Here 13 crystals that contain titanium are screened for a formation energy of -0.3640 eV/atom, within 0.0800 eV/atom. The formation energy of each candidate is computed separately with PBEsol in GPAW.

Earlier calculations give the mean nearest-neighbour distance of every candidate. These values are collected in the table below.

| candidate | structure | mean nearest-neighbour distance (Å) |
|---|---|---|
| TiB | Cmcm | 2.074 |
| TiCoRuMo | Pmmm | 2.626 |
| Ti2SnPb3O9 | Cm | 2.025 |
| TiTaSi4 | C2/m | 2.495 |
| HfTiW2Si8 | Amm2 | 2.518 |
| ZrTiSiGe | P2_1/m | 2.562 |
| TiTa | WC type | 2.889 |
| Zr2Hf2TiN5 | Immm | 2.219 |
| TiAlNiRu | P4mm | 2.555 |
| Ba2TiPbO6 | P4/mmm | 2.178 |
| Ti2PtMoSi4 | Pm | 2.445 |
| TiBiO3 | R-3c | 2.088 |
| HfTiCu3 | P2_1/m | 2.584 |

The choice of candidates rests on earlier results for crystals that contain titanium. In these, the formation energy is mostly higher where the mean nearest-neighbour distance is larger.

Beginning with Ti2PtMoSi4, the calculated formation energy is -0.5130 eV/atom. Since the result is too low, HfTiW2Si8 is chosen next for its larger mean nearest-neighbour distance of 2.518 Å. It yields -0.3212 eV/atom. The target was -0.3640 eV/atom, and this result lies within the tolerance. This crystal is therefore the one that was sought.